**Search over strain along [010] under uniaxial stress for the mean nearest-neighbour distance of BaTi2PbO6 (Amm2)**

Goal: find the strain along [010] under uniaxial stress at which the mean nearest-neighbour distance of BaTi2PbO6 (Amm2) reaches 2.027 Å, within 0.001 Å. Calculations with r2SCAN in VASP 6.6.1. Runs are possible only at 0, +0.8, +1.6 and +2.4 %.

First run at 0 % gives 2.034 Å. Run one sat at the edge of the available settings and came out too high. With one side left to search, +1.6 % is next. Result: 2.027 Å. That meets the target of 2.027 Å within tolerance. Search closed after two runs.